Finding the pressure that gives La2ScAlO6 (P4/mmm) a chosen mean nearest-neighbour distance

At which pressure does La2ScAlO6 (P4/mmm) reach a mean nearest-neighbour distance of 2.062 Å, within 0.001 Å? We determine this by PET-MAD-S 1.6 calculations with UPET 0.3.1. Keep in mind that calculations are possible at 0, 2.5, 5 and 7.5 GPa and at no other settings.

We start at 0 GPa and obtain 2.071 Å. Known from physics: pressure usually brings the atoms closer together. With the current value too high, the search moves to 5 GPa and obtains 2.054 Å. From a linear estimate through the two most recent runs, the target should lie at about 2.6 GPa. The next run is at 2.5 GPa, the nearest available setting, and gives 2.062 Å. The result is within the tolerance, which completes the search. In total we made three runs.

The following table summarises the runs in the sequence in which they were performed.

| pressure (GPa) | mean nearest-neighbour distance (Å) |
|---|---|
| 0 | 2.071 |
| 5 | 2.054 |
| 2.5 | 2.062 |